Which of 8 crystals of space group P-6m2 has a maximum zone-centre phonon frequency without LO shift of 271.83 cm⁻¹, within 20.00 cm⁻¹? We calculate the maximum zone-centre phonon frequency without LO shift with PET-OMat-S in UPET, one candidate at a time.

We start from the mean nearest-neighbour distance of each candidate, which earlier calculations have already provided:

| candidate | mean nearest-neighbour distance (Å) |
|---|---|
| TaV5N6 | 2.087 |
| BaSrMn2O6 | 2.112 |
| Na2VCS | 2.400 |
| FeCo2Pd | 2.509 |
| InCo3NiCu3 | 2.517 |
| AgSn2Bi2Sb | 3.119 |
| Y2Mn2N3Cl3 | 2.264 |
| BeSiN2 | 1.694 |

In earlier results for crystals of space group P-6m2, the mean nearest-neighbour distance and the maximum zone-centre phonon frequency without LO shift mostly move in opposite directions, so a larger mean nearest-neighbour distance points to a lower maximum zone-centre phonon frequency without LO shift. This guides the choice. The search starts with Y2Mn2N3Cl3, which gives 568.40 cm⁻¹. The value lies above the target. We therefore choose a crystal with a larger mean nearest-neighbour distance, namely InCo3NiCu3 (2.517 Å), which gives 273.05 cm⁻¹. Since this is close enough to 271.83 cm⁻¹, we have found the crystal and stop here after two runs.